The aim of this part is to find the pressure at which the lattice parameter a of AlGaB2N4 (R3m) reaches 2.8267 Å, to within 0.0020 Å, using PBEsol calculations in Quantum ESPRESSO 7.5. Only the settings 0, 3, 6 and 9 GPa were available for the runs.

The first run, at 0 GPa, gives 2.8585 Å. Physics gives a clear hint here: pressure usually shortens the lattice parameters. With the value too high, the next setting to try was 6 GPa, and it produced 2.8337 Å. From a linear estimate based on the last two runs, the target should be reached at about 7.7 GPa. Running at the nearest available setting, 9 GPa, gives 2.8222 Å. Neither 6 GPa nor 9 GPa meets the tolerance, although the target of 2.8267 Å lies between their results and the two settings are neighbours. The closest result is 2.8222 Å, from 9 GPa. Drawing a straight line between both results gives about 7.8 GPa for the target.